## Shear strain between [0001] and [11-20] as a control on the mean nearest-neighbour distance of V2Ir3Ru3 (R-3m)

For V2Ir3Ru3 (R-3m), the question is which shear strain between [0001] and [11-20] yields a mean nearest-neighbour distance of 2.6395 Å within 0.0030 Å. Calculations with HSE12s, carried out in the unnamed plane-wave code, provide the answer. It should be kept in mind that the calculations were restricted to 0, +1.8, +3.6 and +5.4 %.

We begin at 0 %, where the calculation yields 2.6545 Å.

A value that is too high at the very end of the range leaves only one direction open. The search accordingly moves to +1.8 %, where the result is 2.6404 Å. That result is close enough to the target, so no further runs are needed. In total the search took two runs.